This page records a search among 8 crystals of space group P4/mmm for a refractive index at 193 nm of 1.56 (tolerance 0.02). Calculations were done one by one with mTASK in VASP. Before these calculations, the structures had been relaxed with r2SCAN.

For each candidate, the band gap from earlier calculations is as follows.

\begin{tabular}{lr}
\hline
candidate & band gap (eV) \\
\hline
CaMg2PN & 1.7 \\
SrCaRu2O6 & 0.0 \\
SrCaSn2O6 & 3.1 \\
CaMg2SbN & 1.2 \\
CaMg2BiN & 0.9 \\
CaMg2AsN & 1.4 \\
SrCaZr2O6 & 4.9 \\
CdHgS2 & 0.0 \\
\hline
\end{tabular}

I chose the next candidate using a trend from earlier results for crystals of space group P4/mmm: where the band gap is larger, the refractive index at 193 nm is mostly higher as well. For SrCaSn2O6, the first one I calculated, the refractive index at 193 nm is 1.99. To bring the value down I chose CaMg2SbN, with a smaller band gap (1.2 eV). It gives 1.64. From a linear estimate over the last two runs, the band gap should be about 0.8 eV. The closest remaining candidate is CaMg2BiN at 0.9 eV, which gives 1.57. This is the crystal I was looking for, so the search ends here.